# Which of the crystals of space group Pc has the formation energy I was after

The question is which of 12 crystals of space group Pc has a formation energy of -2.05 eV/atom, within 0.07 eV/atom. I calculated the formation energy one candidate at a time with PBE in VASP. Earlier calculations give the volume per atom of each candidate, listed in the table below.

\begin{tabular}{lr}
\hline
candidate & volume per atom (Å³) \\
\hline
Al3Ga3Sb4As2 & 28.02 \\
HfVS4 & 18.89 \\
Ta2AsP & 16.76 \\
WPbO5 & 14.47 \\
ZrWS4 & 19.43 \\
WSnO5 & 14.16 \\
TiVO4 & 10.44 \\
CoNi2Cu4Ir & 12.00 \\
Ta2PIN2 & 20.79 \\
VWO4 & 10.22 \\
Ta2Nb4C3N3 & 11.24 \\
AlGa2InAs2N2 & 18.05 \\
\hline
\end{tabular}

Earlier results for crystals of space group Pc suggest that the formation energy is mostly higher when the volume per atom is larger. That guided my choice.

1. I started with Ta2Nb4C3N3, which gives -0.72 eV/atom.
2. Since the value is too high, the next choice is VWO4, whose volume per atom is smaller at 10.22 Å³. The result is -2.02 eV/atom.

This is the one, and the search ends here.